The target is a minimum direct gap of 3.96 eV ± 0.06 eV. Among 12 crystals that contain sulfur, candidates are calculated one by one using r2SCAN (GPAW). Crystal structures were relaxed beforehand with r2SCAN+rVV10.

Known values of mean atomic mass for all candidates are as follows.

| candidate | mean atomic mass (u) |
|---|---|
| SnS (Cmcm) | 75.38 |
| TiSn2S6 (P-31m) | 53.07 |
| SnS (Pnma) | 75.38 |
| HS (P4_12_12) | 16.53 |
| Pb2SeS (P4/nmm) | 131.36 |
| Ni2P2Se3S3 (R3) | 51.24 |
| SnPS3 (R-3) | 49.17 |
| Mo4TeSe3S4 (Pm) | 73.05 |
| GeSn2Se3S3 (Cm) | 71.46 |
| GeS (Pnma) | 52.34 |
| PtSnSe2S2 (Pm) | 89.31 |
| WMo3S8 (Pmm2) | 60.68 |

For crystals that contain sulfur, a smaller minimum direct gap is mostly found together with a higher mean atomic mass, according to earlier results. Candidates are chosen accordingly.

Starting with WMo3S8, the minimum direct gap is 1.63 eV. The last value lies below the target. Moving to a lower mean atomic mass, SnPS3 (49.17 u) is calculated, and 1.95 eV is obtained. The value falls short of the target. HS, whose mean atomic mass is lower at 16.53 u, is calculated next. It gives 3.97 eV. This crystal meets the criterion. The search ends after three runs.